Calculations with PBE0@PBE in GPAW were used to find the biaxial strain in the (0001) plane at which La2ZnP2Te (P-6m2) attains a minimum direct gap of 3.169 eV, within 0.006 eV. Before the present calculations, all structures had been relaxed using PBE. No settings other than -0.75, 0, +0.75 and +1.5 % can be used in the calculations.

A first run was made at 0 % and gave 3.132 eV. As the value was too low and the direction of change was not yet known, a second run was made at +0.75 %. It gave 3.169 eV. The target of 3.169 eV was thus met within the tolerance, and no further runs were made.